## Search among crystals that contain aluminium for a given effective hole mass

Target: an effective hole mass of 1.056 mₑ, within 0.010 mₑ. Candidates: 9 crystals that contain aluminium. Method: SCAN in VASP 6.6.1, one candidate at a time. The structures used here come from an earlier relaxation with HSE06. The table lists the minimum direct gap of each candidate from earlier calculations.

<table>
<tr><th>candidate</th><th>minimum direct gap (eV)</th></tr>
<tr><td>Y2ScAlO6 (C2/m)</td><td>4.85</td></tr>
<tr><td>BaZrAl2O6 (R32)</td><td>3.61</td></tr>
<tr><td>Al3Ga3Sb2As3P (Cm)</td><td>1.31</td></tr>
<tr><td>ScAlGa2O6 (C2/m)</td><td>2.41</td></tr>
<tr><td>BaHfAl2O6 (R32)</td><td>3.64</td></tr>
<tr><td>La2ScAlO6 (C2/m)</td><td>4.62</td></tr>
<tr><td>BaTiAl2O6 (R32)</td><td>2.07</td></tr>
<tr><td>Lu2ScAlO6 (C2/m)</td><td>4.42</td></tr>
<tr><td>ScAlIn2O6 (C2/m)</td><td>2.17</td></tr>
</table>

For crystals that contain aluminium, earlier results link the two properties. Those with a larger minimum direct gap mostly have a larger effective hole mass. The next candidate is chosen on this basis.

1. First candidate: Lu2ScAlO6. Result: 1.258 mₑ.
2. The result is above the target. Next is BaHfAl2O6, whose minimum direct gap is smaller, at 3.64 eV. It gives 1.057 mₑ.

The search is complete. This is the crystal it was looking for.